Selecting from crystals that contain lead by band gap

The task is to find which of 8 crystals that contain lead has a band gap of 1.818 eV, within 0.090 eV. The band gap is calculated for one candidate at a time, with PW91 in PySCF. All structures had been relaxed with PBEsol before the properties were calculated with a different method.

What we know beforehand is the mean atomic mass of every candidate, listed here:

| candidate | structure | mean atomic mass (u) |
|---|---|---|
| ZrHfPb2O6 | P4/mmm | 78.0 |
| SiPbAs2 | R3m | 96.3 |
| Pb4Se3S | Imma | 137.2 |
| PbTiO3 | Amm2 | 60.6 |
| SnPb3 | P6_3/mmc | 185.1 |
| BaTi2PbO6 | Pmm2 | 53.6 |
| PbBr2 | rutile | 122.3 |
| Tl2SnPbI6 | P4/mmm | 149.6 |

To decide which candidate to try, we rely on earlier results for crystals that contain lead, in which those with a higher mean atomic mass mostly have a smaller band gap. For the first candidate, SnPb3, the calculation gives 0.000 eV. As this falls short, the next choice is SiPbAs2, whose mean atomic mass of 96.3 u is lower, and its result is 0.000 eV. Since the result is below the target, we turn to a crystal with a lower mean atomic mass, namely BaTi2PbO6 (53.6 u). It gives 1.931 eV. A straight line through the last two results puts the target at a mean atomic mass of about 56.1 u. Of the candidates left, PbTiO3 comes nearest with 60.6 u, and it gives 1.790 eV. We have therefore found the crystal in question and can stop here.